The question addressed here is which of 13 films that contain tellurium has a maximum atomic spin moment of 2.136 μB, within 0.090 μB. The maximum atomic spin moment is calculated for one candidate at a time with PBEsol in GPAW. The table below lists the density of states near the Fermi level of every candidate, taken from earlier calculations.

| candidate | crystal structure | film | DOS within 0.2 eV of the Fermi level (states/eV per atom) |
|---|---|---|---|
| Mn3Zn2Te5(110) | – | 10 Å, Zn at the surface | 0.49 |
| Mn3P2Te(100) | – | 8 Å, Te at the surface | 0.75 |
| MnNiTe2(10-10) | P-3m1 | 3.5 Å | 0.73 |
| Mn3FeTe4(10-10) | P-3m1 | 10.6 Å | 0.80 |
| RbMnTe2(100) | I-4m2 | 4.3 Å | 0.30 |
| FeTe2(010) | Pnnm | 9.2 Å | 0.97 |
| Tl2NiSnTe4(100) | I-42m | 12.5 Å | 0.79 |
| MnCrTe2(10-10) | P-3m1 | 7.1 Å | 0.62 |
| V2Te2S(11-20) | P-6m2 | 3.8 Å | 0.88 |
| CrAgTeSe(11-20) | R3m | 8.6 Å | 0.44 |
| CrPtTe4(10-10) | P-3m1 | 6.9 Å | 0.55 |
| CrTe(10-10) | NiAs type | 3.5 Å | 0.34 |
| Cr3Te2Se(10-10) | – | 10 Å, Se at the surface | 0.62 |

Among films that contain tellurium, previous calculations indicate that a higher density of states near the Fermi level generally accompanies a smaller maximum atomic spin moment. The search is directed accordingly. The first candidate is Cr3Te2Se(10-10), and its maximum atomic spin moment comes out at 3.365 μB. Because this value is above the target, the next calculation concerns V2Te2S(11-20), whose density of states near the Fermi level is higher, at 0.88 states/eV per atom. It returns 2.164 μB. Accordingly, this is the crystal sought, and no further candidates need to be examined.